Goal: find a crystal among 10 crystals of space group Cmmm with a Debye temperature of 557.32 K ± 10.00 K. Each candidate gets its own MACE-MPA-0 run in MACE.

The candidates, with their mean atomic mass, which is known already:

```json
[
  {"candidate": "MgSb2O6", "mean atomic mass (u)": 40.42},
  {"candidate": "HfSiO4", "mean atomic mass (u)": 45.10},
  {"candidate": "W2MoO9", "mean atomic mass (u)": 50.64},
  {"candidate": "Mg6ZnCdS8", "mean atomic mass (u)": 36.26},
  {"candidate": "Hf3TiB4", "mean atomic mass (u)": 78.32},
  {"candidate": "Ni2CuO3", "mean atomic mass (u)": 38.15},
  {"candidate": "LaBi2", "mean atomic mass (u)": 185.62},
  {"candidate": "MgAs2O6", "mean atomic mass (u)": 30.02},
  {"candidate": "Ba2Cu3O5", "mean atomic mass (u)": 54.53},
  {"candidate": "MgBi2O6", "mean atomic mass (u)": 59.81}
]
```

Guide for the choice: in earlier results for crystals of space group Cmmm, those with a higher mean atomic mass mostly have a lower Debye temperature.

I started with HfSiO4, which gives a Debye temperature of 641.67 K. The result is above the target, so the next candidate should have a higher mean atomic mass. Hf3TiB4 has 78.32 u and comes out at 430.88 K. A linear estimate from the two most recent results suggests a mean atomic mass of approximately 58.39 u. The nearest remaining candidate is MgBi2O6, with 59.81 u, which yields 368.86 K. With MgBi2O6, the result moved off target despite its mean atomic mass. The search goes on. Since the result is too low, the next candidate has a lower mean atomic mass. It is W2MoO9, whose mean atomic mass is 50.64 u. The calculation gives 554.70 K. So this crystal is the one, and no further candidates need checking.